Task: among 10 crystals of space group Pc, find one whose formation energy is -2.78 eV/atom, within 0.05 eV/atom. Candidates are computed one after another. We use PBEsol in VASP.

Each candidate's volume per atom was calculated before. The values are listed here.

\begin{tabular}{lr}
\hline
candidate & volume per atom (Å³) \\
\hline
TaNbAs2 & 17.12 \\
TaNbSb2 & 20.67 \\
ZrVSe4 & 21.25 \\
Li2GeSnN2O2 & 11.97 \\
ZnPdP4 & 16.69 \\
ZrHf2BCN & 12.54 \\
TiVO4 & 10.06 \\
Zr2TaNbC2N2 & 11.47 \\
TaNbBi2 & 22.35 \\
GeSeS & 25.17 \\
\hline
\end{tabular}

We limit the rule to crystals of space group Pc. For these, earlier results show that a larger volume per atom mostly means a higher formation energy. The next candidate is chosen accordingly.

The search begins with ZrVSe4. It gives -0.85 eV/atom.

The value is too high. We choose TiVO4, whose volume per atom is smaller, at 10.06 Å³. It returns -2.78 eV/atom.

The result meets -2.78 eV/atom. So this crystal is the answer.